The task is to find the biaxial strain in the (10-10) plane at which SnPb (R-3m) has a Fermi velocity of 12.38 ×10⁵ m/s, within 0.04 ×10⁵ m/s. Each trial is a PW91 calculation in FLEUR. The crystal structures had been relaxed beforehand with PBE. Only the settings -3, -1.5, 0, +1.5 and +3 % can be computed. Intermediate values are not available.

A first calculation at 0 % yields 12.62 ×10⁵ m/s. Too high so far. To learn which way the value moves, we add a run at -3 %, which yields 12.93 ×10⁵ m/s.

The straight line through the last pair of points crosses the target at about +2.3 %, so the next run is at +3 %, the nearest setting. It yields 12.26 ×10⁵ m/s. A linear estimate from the last two runs puts the target at roughly +1.9 %. The nearest setting we can use is +1.5 %, and there the result is 12.46 ×10⁵ m/s. The target of 12.38 ×10⁵ m/s lies between the results for +1.5 % and +3 %, which are neighbouring settings, but neither result is within the tolerance. The closer of the two is +1.5 %, with 12.46 ×10⁵ m/s. A straight line between the two results reaches the target at about +2.1 %.